The question here is which of 10 crystals that contain oxygen has a density of 6.00 g/cm³, within 0.10 g/cm³. The density was calculated with MACE-MPA-0 in MACE, for one candidate at a time. We list below the mean atomic mass of all candidates, which is known beforehand.

```
candidate,structure,mean atomic mass (u)
Mg3CdO4,C2/m,31.17
BaZrSeO2,P4/mmm,67.90
TaPb2BiO6,Pmna,90.03
LiLa2TaO6,P2_1/c,56.17
Zn2CdSnO4,Pm,53.23
Zn2HgO3,R-3m,63.22
NbAlO4,P-4m2,30.65
YZnAsO,P4/nmm,61.30
BaCdAs2O7,P-1,46.51
ZrTi2NbO8,P-4m2,33.99
```

Among crystals that contain oxygen, a higher mean atomic mass mostly goes with a higher density, according to earlier results. This guides which candidate to try next.

For the first candidate, Mg3CdO4, the calculation yields a density of 4.85 g/cm³. The value lies below the target. A crystal with a higher mean atomic mass is therefore next: BaCdAs2O7, whose mean atomic mass is 46.51 u. It gives 4.99 g/cm³. This is below the target, so we turned to LiLa2TaO6, whose mean atomic mass of 56.17 u is higher. Its result is 7.01 g/cm³. Fitting a straight line to the last two results gives a mean atomic mass of about 51.34 u for the target. The next candidate is Zn2CdSnO4 (53.23 u), the nearest one remaining, which gives 6.02 g/cm³. That matches the target of 6.00 g/cm³, so this is the crystal sought, found after four runs.